Among 11 oxygen-doped crystals, we seek one with a substitution energy of -1.565 eV within 0.080 eV. The calculations use SevenNet-l3i5+D3(BJ) as implemented in SevenNet, one candidate at a time. Known values of the distance to the site's neighbours, from earlier calculations, are listed for each candidate in the table.

| candidate | crystal structure | defect | mean distance to neighbours (Å) |
|---|---|---|---|
| Ge3N4 | P31c | O-doped, cell of 28 atoms | 1.940 |
| AlN | wurtzite | O-doped, +2.4% biaxial strain in the (0001) plane, cell of 48 atoms | 1.984 |
| ScIn3N4 | P3m1 | O-doped, cell of 32 atoms | 2.181 |
| ZnGeN2 | P3m1 | O-doped, cell of 36 atoms | 2.025 |
| Ga4As2PN | I-4 | O-doped, cell of 32 atoms | 2.044 |
| Ga3P2N | P3m1 | O-doped, cell of 24 atoms | 2.307 |
| Si3N4 | P31c | O-doped, cell of 28 atoms | 1.786 |
| GaN | zinc blende | O-doped, cell of 32 atoms | 2.039 |
| Si3Ge3N8 | R3 | O-doped, cell of 28 atoms | 1.896 |
| InAlN2 | P3m1 | O-doped, cell of 48 atoms | 2.272 |
| Ge5SnN8 | R-3m | O-doped, cell of 28 atoms | 2.112 |

Earlier results for oxygen-doped crystals show that a larger distance to the site's neighbours mostly goes with a lower substitution energy. This trend guides the choice of candidates. The search begins with O-doped ZnGeN2. Its substitution energy is -2.950 eV. The result undershoots. A smaller distance to the site's neighbours should help, so we take O-doped Si3N4 (1.786 Å). It returns -0.980 eV. The last two results define a straight line. It meets the target at a distance to the site's neighbours of roughly 1.857 Å. We take O-doped Si3Ge3N8 (1.896 Å), the nearest candidate left, and obtain -0.483 eV. Against the rule of thumb, O-doped Si3Ge3N8 increases the distance to the target. The distance to the site's neighbours is thus not all that counts. Since the value is above the target, we try O-doped AlN, with a larger distance to the site's neighbours of 1.984 Å. This gives -1.597 eV. With this result inside the tolerance, the search identifies this crystal and stops.